Finding the share of Al replaced by Ga at which AlN (single layer) reaches a wanted electron affinity

For AlN (single layer), we ask which share of Al replaced by Ga gives an electron affinity of 3.11 eV, with a tolerance of 0.04 eV, and answer it with PBE runs in Quantum ESPRESSO 7.5. Runs can be performed at 0, 25, 50, 75 and 100 %, but not at any intermediate setting.

A first run at 75 % gives 2.87 eV.

The result falls short of the target, and with one point the direction is unclear. At 25 % we obtain 2.53 eV.

Since the value moved away from the target, we turn to 100 %, which yields 3.12 eV.

That result meets the target of 3.11 eV within the tolerance, and we stop after three runs.